Mg (hcp): the share of Mg replaced by Al for a given maximum zone-centre vibration frequency

This search looks for the share of Mg replaced by Al that gives Mg (hcp) a maximum zone-centre vibration frequency of 296.31 cm⁻¹ ± 0.90 cm⁻¹. The runs are made with MEAM in LAMMPS. Results can be obtained at 0, 25, 50, 75 and 100 % only.

The search begins at 25 %, which gives 293.98 cm⁻¹. The result is too low, and one run cannot show the direction. So the next run is at 75 %, which gives 301.95 cm⁻¹.

The linear estimate from the last two runs is about 40 %. The next run uses the nearest available setting, 50 %, and gives 298.41 cm⁻¹. No setting meets the target. The target 296.31 cm⁻¹ falls between the results for 25 % and 50 %, which are neighbours. Both miss the tolerance. The nearer one is 50 %, at 298.41 cm⁻¹. Linear interpolation gives about 38 %.